# Choosing the strain along [001] under uniaxial stress at which CdCoIrSi (P4mm) attains a required volume per atom

At which strain along [001] under uniaxial stress does the volume per atom of CdCoIrSi (P4mm) reach 14.12 Å³, to within 0.01 Å³? Calculations with MACE-MPA-0 in MACE are used to find out. Calculations can be run only at the following settings: -1, -0.5, 0, +0.5 and +1 %.

At 0 %, the starting point, the result is 14.05 Å³. As things stand the result is too low. We know that stretching a crystal usually gives it more volume, and this points towards +0.5 %. That setting gives 14.08 Å³. From the last two runs, a linear estimate places the target near +1.17 %. The run at +1 %, the nearest available, yields 14.11 Å³. That is close enough to the target to count, and the search ends here.